## Finding the pressure that gives H2C9S2N2Cl2 (P-1) its target density

We look for the pressure that gives H2C9S2N2Cl2 (P-1) a density of 2.190 g/cm³, to within 0.010 g/cm³, using PET-MAD-S 1.6+D3(BJ) in UPET 0.3.1. The only settings we can calculate are 0, 0.5, 1, 1.5 and 2 GPa.

At 0 GPa the calculation returns 1.969 g/cm³. The value so far is too low. Since pressure raises the density, the next run moves to 1 GPa, which gives 2.096 g/cm³. The trend is right but the step too small. We push on to 1.5 GPa and obtain 2.144 g/cm³. The linear estimate from the last two runs points to 1.98 GPa. We run at 2 GPa, the closest setting we have, and get 2.187 g/cm³. The result falls within the tolerance, and the search ends.